Among 10 films with (10-10) faces, we look for a surface energy of 1.0 J/m² within 0.1 J/m², running MACE-MPA-0+D3(BJ) calculations in MACE 0.3.16 for one candidate at a time. Earlier calculations give the mean nearest-neighbour distance for each candidate, as the table lists.

```
candidate          crystal structure    film  mean nearest-neighbour distance (Å)
GaInO3(10-10)               P6_3/mmc   5.8 Å                                1.975
Al3GaIn2N6(10-10)               P31m   9.9 Å                                1.911
GaN(10-10)                  wurtzite   8.3 Å                                1.880
GeS2(10-10)                   P3_221  11.5 Å                                2.228
Mg5ZnO6(10-10)                  P31m  14.9 Å                                1.952
RhAgO2(10-10)               P6_3/mmc  10.6 Å                                2.041
HfSiO4(10-10)                 P6_3mc   5.1 Å                                1.699
YAuO2(10-10)                P6_3/mmc   9.2 Å                                2.083
SiO2(10-10)                   P3_121   5.7 Å                                1.591
Na3Sb(10-10)                P6_3/mmc   9.2 Å                                2.947
```

Earlier results for films with (10-10) faces show that those with a larger mean nearest-neighbour distance mostly have a lower surface energy, and this guides the choice.

We start with RhAgO2(10-10), which gives 1.2 J/m². To bring the value down, we take GeS2(10-10), a crystal with a larger mean nearest-neighbour distance of 2.228 Å. The result is 0.2 J/m². The linear estimate through the last two points is a mean nearest-neighbour distance of 2.078 Å. The nearest candidate still open is YAuO2(10-10), with 2.083 Å. The result is 1.0 J/m². The result identifies this crystal as the one sought, which completes the search.